We search 13 crystals with the rock-salt structure for an effective hole mass of 1.26 mₑ within 0.05 mₑ, running r2SCAN in Quantum ESPRESSO on one candidate after another. We relax all structures with PBEsol before these calculations.

We already know the minimum direct gap of each candidate from earlier calculations, listed here.

| candidate | minimum direct gap (eV) |
|---|---|
| SrS | 3.4 |
| MgO | 5.5 |
| CsI | 4.6 |
| CsF | 6.2 |
| ZnO | 2.9 |
| NaBr | 4.9 |
| LiCl | 7.4 |
| CaS | 3.7 |
| KCl | 5.8 |
| RbBr | 4.8 |
| SrO | 3.9 |
| MgS | 4.7 |
| NaCl | 5.9 |

Among crystals with the rock-salt structure, those with a larger minimum direct gap mostly have a larger effective hole mass, according to earlier results. We use this to choose the next candidate.

1. We start with SrO, which gives 0.88 mₑ.
2. That is too low, so the next candidate has a larger minimum direct gap: RbBr, at 4.8 eV. It gives 1.41 mₑ.
3. From the last two results, a linear estimate gives a minimum direct gap of about 4.5 eV. The closest candidate left is CsI (4.6 eV), which gives 1.27 mₑ.

The result lies within the tolerance, so this is the crystal we look for, found after three runs.